Selecting one of the crystals that contain lead by its minimum direct gap

Among 14 crystals that contain lead, the aim is to find one whose minimum direct gap is 1.843 eV, within 0.100 eV. Each candidate is calculated in turn with WC using FLEUR MaX-R8.1. The calculations start from structures that had already been relaxed with PBEsol. Below, each candidate is listed with its mean atomic mass, which is known beforehand.

| candidate | structure | mean atomic mass (u) |
|---|---|---|
| HfPbO3 | cubic perovskite | 86.7 |
| BaHf2PbO6 | P4/mmm | 79.8 |
| ScNbPb2O6 | P4/mmm | 64.8 |
| BaZr2PbO6 | Pmm2 | 62.3 |
| BaTi2PbO6 | P4/mmm | 53.6 |
| GePbSeS | R3m | 97.7 |
| Sr2TiPbO6 | P4/mmm | 52.6 |
| SrTi2PbO6 | Imm2 | 48.7 |
| CdPbSe2 | R-3m | 119.4 |
| CdPb3Te4 | R-3m | 155.6 |
| Pb3SeS2 | P-3m1 | 127.4 |
| Pb2TeSe | R-3m | 155.2 |
| CaTi2PbO6 | P4/mmm | 43.9 |
| MgPbS2 | P-4m2 | 73.9 |

Among crystals that contain lead, a higher mean atomic mass has mostly gone with a smaller minimum direct gap in earlier results, and the search uses this as a guide.

1. The first candidate is Pb3SeS2, with a minimum direct gap of 0.177 eV.
2. The value falls short of the target. Next is MgPbS2, which has a lower mean atomic mass (73.9 u), and it gives 1.774 eV.

This crystal is the one that was looked for, so the search ends after two runs.